Which of 8 crystals that contain magnesium has a bulk modulus of 46.4 GPa, to within 5.0 GPa? The bulk modulus is calculated with PBEsol in the unnamed plane-wave code, one candidate at a time.

Earlier calculations give the mean nearest-neighbour distance of each candidate, as listed below.

```
candidate     structure  mean nearest-neighbour distance (Å)
Mg2Pt3O8         P6_3mc                                 2.00
Mg2Bi3SbO12        Cmm2                                 2.05
MgZn4O5           I-4m2                                 1.97
Mg2VO3             Immm                                 2.08
Mg4Hg2Te3Se3       P3m1                                 2.65
MgZnGe2O6            R3                                 1.90
MgCu2GeTe4        I-42m                                 2.59
MgHg5Te3Se3        P3m1                                 2.69
```

In earlier results for crystals that contain magnesium, the bulk modulus was mostly lower where the mean nearest-neighbour distance was larger. This rule, limited to crystals that contain magnesium, informs the selection.

For MgZnGe2O6, the first candidate, the bulk modulus is 177.3 GPa. Since the value is too high, Mg4Hg2Te3Se3 is chosen for its larger mean nearest-neighbour distance of 2.65 Å. Its result is 42.0 GPa. Having found the crystal that meets the target, the search stops after two runs.